We searched 11 films with (100) faces for one with an ionisation energy of 4.41 eV, to within 0.10 eV. Candidates were calculated one after the other with PBE in VASP 6.6.1. From earlier calculations, the mean nearest-neighbour distance of each candidate is known. We list these values here.

| candidate | crystal structure | film | mean nearest-neighbour distance (Å) |
|---|---|---|---|
| SnO2(100) | rutile | 4.8 Å | 2.0348 |
| GaIn2AsP2(100) | Imm2 | 4.2 Å | 2.4187 |
| In3AsP2(100) | I-4m2 | 4.3 Å | 2.5333 |
| SiO2(100) | P4_12_12 | 10.2 Å | 1.5867 |
| ScAlInN3(100) | – | 10 Å, Sc at the surface | 1.9751 |
| GeSnO4(100) | P-42_1m | 7.0 Å | 1.9079 |
| GaIn4As3P2(100) | Imm2 | 6.4 Å | 2.5731 |
| LaSbTe(100) | P4/nmm | 8.8 Å | 3.0733 |
| SnPbSe2(100) | P4/nmm | 4.3 Å | 2.8182 |
| Li3Be5Ag2As5(100) | – | 9 Å, Ag at the surface | 2.3627 |
| GaInO3(100) | C2/m | 19.4 Å | 1.9283 |

Among films with (100) faces, a larger mean nearest-neighbour distance mostly goes with a lower ionisation energy, according to earlier results. This guides which candidate to try next.

A first calculation for GaIn4As3P2(100) gives 4.97 eV. Since the result is too high, we moved to a larger mean nearest-neighbour distance and calculated SnPbSe2(100) (2.8182 Å), obtaining 4.73 eV. Too high a value calls for a larger mean nearest-neighbour distance. The next candidate is LaSbTe(100), at 3.0733 Å, and it gives 4.43 eV. This crystal is the one we were looking for, and the search ends here.